We are looking among 14 crystals that contain aluminium for one with an estimated Vickers hardness of 4.85 GPa, give or take 0.50 GPa. Each candidate is calculated separately with r2SCAN in VASP. For each candidate, the mean nearest-neighbour distance is already known from earlier calculations, as listed here.

<table>
<tr><th>candidate</th><th>mean nearest-neighbour distance (Å)</th></tr>
<tr><td>Al2InP3 (P3m1)</td><td>2.3910</td></tr>
<tr><td>AlInAs2 (I-42d)</td><td>2.5050</td></tr>
<tr><td>Al2Ga2Sb2AsP (Pm)</td><td>2.4711</td></tr>
<tr><td>Al3GaSbAs3 (Pm)</td><td>2.4841</td></tr>
<tr><td>InAlSb2 (P-4m2)</td><td>2.7263</td></tr>
<tr><td>Al2InSbAs2 (P3m1)</td><td>2.5497</td></tr>
<tr><td>Ga3AlN4 (P-43m)</td><td>1.9143</td></tr>
<tr><td>AlB2As3 (P3m1)</td><td>2.1322</td></tr>
<tr><td>AlSb (Pa-3)</td><td>2.6393</td></tr>
<tr><td>AlGaIn2Sb4 (P-4m2)</td><td>2.7217</td></tr>
<tr><td>AlIn2N3 (I-4m2)</td><td>2.0389</td></tr>
<tr><td>AlGa3SbAs3 (R3m)</td><td>2.4920</td></tr>
<tr><td>Al2GaInSb2As2 (Pm)</td><td>2.5596</td></tr>
<tr><td>AlN (wurtzite)</td><td>1.8868</td></tr>
</table>

For crystals that contain aluminium, earlier results point to a pattern: when the mean nearest-neighbour distance is larger, the estimated Vickers hardness is mostly lower. We choose candidates with that in mind.

We start with Al3GaSbAs3: 6.12 GPa. Above the target, so a larger mean nearest-neighbour distance is next: Al2GaInSb2As2 with 2.5596 Å. Result: 4.84 GPa. This is the crystal we were after, found after two runs.